**Adjusting the share of B replaced by Al to set the band gap of BN (single layer)**

Using MS2 in VASP 6.6.1, we look for the share of B replaced by Al that gives BN (single layer) a band gap of 3.208 eV, within 0.009 eV. A word on the structures: they were relaxed with PBEsol before the calculations reported here. Calculations are available only at the following settings: 0, 25, 50, 75 and 100 %.

Starting at 25 %, we find 4.351 eV.

This is too high, and a single run does not tell us in which direction to move, so a second run is made at 75 %. It gives 3.203 eV.

So 75 % is the setting we sought: it gives 3.203 eV, close enough to 3.208 eV.